Selecting among films that contain tellurium by electron affinity

Goal: an electron affinity of 4.058 eV, within 0.050 eV, among 11 films that contain tellurium. Candidates are run singly with PBEsol in GPAW. Earlier calculations provide the following band gaps for the candidates.

```
candidate          crystal structure                     film  band gap (eV)
Te2Se(100)                        C2                   10.8 Å            0.6
Ge2SnPb3Te6(110)                   –  10 Å, Ge at the surface            0.4
Y2TeO6(10-11)                    R-3                   19.5 Å            2.9
K4TeSe(11-20)                   R-3m                    5.6 Å            1.9
YAgTe2(100)                  P-42_1m                    6.9 Å            1.3
Hg2TeSe(110)                  Pmc2_1                    7.8 Å            0.6
Zn2HgTe3(11-20)                 P3m1                    4.4 Å            1.9
TeO2(001)                   P4_32_12                   11.2 Å            3.0
LiBiTeSe(100)                 Pmn2_1                    6.7 Å            0.6
Ge2SnTe2Se(11-20)               P3m1                    8.3 Å            0.6
Mg2TeS(11-20)                      –    9 Å, S at the surface            2.7
```

In earlier results for films that contain tellurium, the band gap and the electron affinity mostly move in opposite directions. A candidate with a larger band gap is therefore expected to have a smaller electron affinity. First run: TeO2(001), giving 3.060 eV. Zn2HgTe3(11-20) follows, chosen for its smaller band gap of 1.9 eV. Result: 3.379 eV. The value is too low. YAgTe2(100), whose band gap is smaller at 1.3 eV, gives 4.057 eV. With this result inside the tolerance, this crystal is the answer. The search ends.